For NiSi2 (Fm-3m), the pressure is varied until the shortest interatomic distance reaches 2.307 Å within 0.002 Å, with each run calculated by r2SCAN in the unnamed plane-wave code. The choice is limited to -2, -1, 0, 0.3, 0.7, 1.5, 3, 5, 7.5 and 10 GPa, because runs were possible only at these settings.

The search begins at 0 GPa, and the result there is 2.334 Å. Up to this point the value was too high. It is known that pressure usually brings the atoms closer together, so the search moved to 3 GPa and obtained 2.320 Å. A linear estimate based on the last two runs points to about 5.79 GPa. We therefore run at 5 GPa, the closest available setting, and obtain 2.311 Å. The value approached the target but did not reach it, so 7.5 GPa is tried next and gives 2.301 Å. The search ended without a match. Between the adjacent settings 5 GPa and 7.5 GPa the result passes 2.307 Å, but neither setting is within the tolerance. The best is 5 GPa, with 2.311 Å, and a straight line between the two points reaches the target at about 6.00 GPa.